Calculations with LDA in GPAW are used to locate the share of Ga replaced by Al at which the density of GaAs (wurtzite) equals 4.631 g/cm³ to within 0.080 g/cm³. Runs are available only at 0, 25, 50, 75 and 100 %.

Run 1 at 100 %: 3.781 g/cm³.

With the first run at an end of the range and its result too low, the remaining candidates lie on one side. 50 % is run next and gives 4.580 g/cm³.

The value falls inside the tolerance, and the search ends here.